Task for HfTiIr2Si4 (Pm): tune the pressure until the lattice parameter a hits 4.6721 Å, within 0.0010 Å. All runs use PBEsol in VASP 6.6.1. We can run the calculations only at 0, 1.5, 3, 4.5 and 6 GPa.

We begin with 0 GPa, which yields 4.6885 Å. We know that pressure usually shortens the lattice parameters. With the value too high, the next setting is 1.5 GPa, and it returns 4.6829 Å. Drawing a straight line through the last two points puts the target near 4.4 GPa. At 4.5 GPa, the nearest option, we obtain 4.6723 Å. That lies close enough to 4.6721 Å, and the search ends after three runs.